**Biaxial strain in the (10-10) plane required for a given volume per atom of Zr3CN (R3c)**

For Zr3CN (R3c), the biaxial strain in the (10-10) plane is varied until the volume per atom equals 14.82 Å³ within 0.03 Å³. Each run uses PBE in VASP 6.6.1. The settings at which a run can be performed are -1, 0, +1 and +2 %, and no intermediate values are available.

Starting point: +2 %, with a result of 15.35 Å³.

So far the result is too high. It is known that stretching a crystal usually gives it more volume. The next setting is therefore 0 %, and it yields 15.00 Å³.

By a linear estimate through the last two points, the target lies at about -1.0 %. The next run uses -1 % and yields 14.83 Å³.

The target is met at -1 %, with 14.83 Å³, after three runs.